### Finding the strain along a shortest lattice vector under uniaxial stress that gives WSeS (single layer) a chosen minimum direct gap

Using WC in ABINIT, we look for the strain along a shortest lattice vector under uniaxial stress at which the minimum direct gap of WSeS (single layer) equals 1.449 eV to within 0.010 eV. The crystal structures had been relaxed with r2SCAN before these calculations. The choice is limited to 0, +1, +2 and +4 %. Runs at other settings are not possible.

We start at 0 % and obtain 1.656 eV. Because the first run already sat at the end of the range and came out too high, every remaining setting lies on one side of it. We therefore continued with +1 % and obtained 1.603 eV. The last two points, joined by a straight line, suggest about +3.9 %. We take the nearest available setting, +4 %, which gives 1.444 eV. Since this is within the tolerance, we stop here.